Finding the biaxial strain in the (001) plane that gives ZrHf4N5 (I4/mmm) the strain normal to the plane we want

Our goal here is a strain normal to the plane of −0.843 % for ZrHf4N5 (I4/mmm), within 0.080 %. We vary the biaxial strain in the (001) plane and calculate each setting with PBEsol in Quantum ESPRESSO 7.5. The settings we can actually compute are -2, -1, +1 and +2 %, and that is the full list.

The first run, at −2 %, gives 0.763 %. Right now we are too high. Here the physics helps: a crystal that is stretched in a plane usually gets thinner across it. That points us to +1 %, which gives −0.424 %. A straight line through the last two runs hits the target at about +2.1 %. The nearest setting we can use is +2 %, and it gives −0.807 %. That is within the tolerance, so we stop here after three runs.

Below, the runs appear in the order we made them, each one as described above.

```json
[
  {"strain (%)": -2, "normal strain (%)": 0.763},
  {"strain (%)": 1, "normal strain (%)": -0.424},
  {"strain (%)": 2, "normal strain (%)": -0.807}
]
```